Among 10 crystals of space group Cmcm, we seek one whose maximum zone-centre phonon frequency without LO shift is 329 cm⁻¹ within 10 cm⁻¹, calculating candidates one by one with PET-OMat-S in UPET.

The table below lists the volume per atom of each candidate, taken from calculations carried out previously.

```
candidate  volume per atom (Å³)
K4Sb3                     41.34
Ta2WC3                    10.98
TaSbO5                    18.78
CaSi                      23.79
BaSi                      31.97
Si                        22.01
HgPdSi2                   17.87
NbV2C                     12.04
CaSi6                     18.69
SrSi                      27.87
```

Among crystals of space group Cmcm, a larger volume per atom has generally gone together with a lower maximum zone-centre phonon frequency without LO shift in earlier results. The search makes use of this. The first candidate is Si, whose maximum zone-centre phonon frequency without LO shift comes out at 510 cm⁻¹. This is too high, so a crystal with a larger volume per atom is taken next: SrSi, whose volume per atom is 27.87 Å³. It gives 352 cm⁻¹. Joining the last two results by a straight line suggests a volume per atom near 28.72 Å³. Among those left, BaSi (31.97 Å³) is the nearest and gives 334 cm⁻¹. The result agrees with the target of 329 cm⁻¹ to within the tolerance, so this crystal is the one required.